For Ga4GeO8 (C2/m), the biaxial strain in the (010) plane was sought at which the band gap equals 2.37 eV, within 0.02 eV. The answer was obtained from PBEsol calculations in Quantum ESPRESSO. Calculations are restricted to the settings -2, -1, 0, +1 and +2 %, and no others can be run.

The first run, at 0 %, gave 2.27 eV. Too low a value was obtained, and one run does not show which way to go. A second run at +2 % gave 2.05 eV. A linear estimate from the last two runs puts the target at about -0.9 %, so the nearest setting available, -1 %, was used next. It gave 2.38 eV. With this result the target of 2.37 eV is reached within the tolerance, and the search was ended after three runs.